One at a time, 14 crystals of two elements are examined with PET-OMat-S in UPET to find a crystal whose longitudinal speed of sound comes to 5.422 km/s, within 0.100 km/s.

As a guide, the following table gives the mean atomic mass of each crystal, already known.

| candidate | structure | mean atomic mass (u) |
|---|---|---|
| Ge3C5 | P-43m | 35 |
| Co2Mo | P6_3/mmc | 71 |
| Ni2Mo | Immm | 71 |
| AlMo | Cmmm | 61 |
| Zr10Ge7 | P-31m | 84 |
| Sn5C3 | Cm | 79 |
| Ni4N | Pm-3m | 50 |
| Ge2Sn3 | P4/mbm | 100 |
| PtTe2 | Pa-3 | 150 |
| CoCu | NiAs type | 61 |
| LiPb | CsCl type | 107 |
| MnNi3 | Cu3Au type | 58 |
| PdIr3 | Cu3Au type | 171 |
| Cu3Ru | P4/mmm | 73 |

Previous results for crystals of two elements reveal that the mean atomic mass and the longitudinal speed of sound tend to move in opposite directions, those with a higher mean atomic mass mostly having a lower longitudinal speed of sound. This helps to narrow the search.

The first calculation, for MnNi3, yields 5.917 km/s.

Since the value is too high, the next candidate should have a higher mean atomic mass. Co2Mo, with 71 u, gives 5.896 km/s.

With the value above the target, Zr10Ge7 is chosen for its higher mean atomic mass of 84 u. Its result is 5.368 km/s.

The search is complete: Zr10Ge7 gives 5.368 km/s, close enough to 5.422 km/s. In total, three runs were needed.